# Locating a given band gap among crystals of space group R3m

Among 11 crystals of space group R3m, a crystal with a band gap of 0.9 eV, to within 0.1 eV, was sought. Candidates were calculated one after another with WC, using GPAW. The calculations used structures that had previously been relaxed with r2SCAN.

Values of the mean atomic mass, already known for every candidate, are given in the table below.

| candidate | mean atomic mass (u) |
|---|---|
| TiTaNb2Co8 | 73.8 |
| Zn2SeS | 60.4 |
| CaZrNi2Sb2 | 82.0 |
| GeSnTeSe | 99.5 |
| MgZnSeS | 50.2 |
| GaAlAs2 | 61.6 |
| Cd2PCl | 72.8 |
| HfSiSn2O8 | 47.7 |
| AlInBi2 | 139.9 |
| GaInAsN | 68.4 |
| ZnCdTeSe | 96.1 |

Earlier results for crystals of space group R3m showed that those with a higher mean atomic mass mostly had a smaller band gap, and this guided the choice of candidates. The first calculation, for TiTaNb2Co8, yielded 0.0 eV. To raise the result, a candidate with a lower mean atomic mass was selected, namely HfSiSn2O8 (47.7 u). It gave 2.8 eV. A linear estimate based on the last two results gave a mean atomic mass of about 65.4 u. The candidate GaInAsN, with 68.4 u, was closest and resulted in 0.0 eV. By a linear estimate from the two latest results, the target corresponds to a mean atomic mass of about 61.7 u. The closest remaining candidate, GaAlAs2 at 61.6 u, yielded 0.8 eV. The crystal was therefore the one sought, and the search concluded.